The question is at which share of Ru replaced by Ir the lattice parameter c of Al6NiRh3Ru2 (Pmmm) reaches 12.6793 Å, within 0.0050 Å. Calculations with PBE in the unnamed plane-wave code answer it. Calculations can be performed at 0, 25, 50, 75 and 100 % and at no other setting.

The first setting is 0 %. It yields 12.5870 Å.
Run 1 used the outermost setting. The value was below the target. Settings past this end do not exist. The search therefore continues inward with 50 %. This run gives 12.6070 Å.
The last change helped but fell short. The next setting, 100 %, lies further in the same direction. It gives 12.6776 Å.
This value is within the tolerance around the target of 12.6793 Å. The search is complete after three runs.